For InCuO (Cmme), the pressure is sought at which the density equals 7.747 g/cm³ within 0.090 g/cm³. The search uses PBEsol as implemented in VASP. Only the settings 0, 5, 10 and 15 GPa are available for these runs.

Run one is made at 0 GPa and gives 6.318 g/cm³. It is known that pressure raises the density. With the present value too low, the search therefore moves to 5 GPa, which returns 7.287 g/cm³. The step helped but fell short, and so 10 GPa, beyond it, is tried next. It gives 7.759 g/cm³. With this the target of 7.747 g/cm³ is met to within tolerance, and no further runs are needed. Interpolation between the results puts the setting for exactly 7.747 g/cm³ at approximately 9.87 GPa.

The runs described above are listed in the table below in the order in which they were carried out.

```
pressure (GPa)  density (g/cm³)
0                         6.318
5                         7.287
10                        7.759
```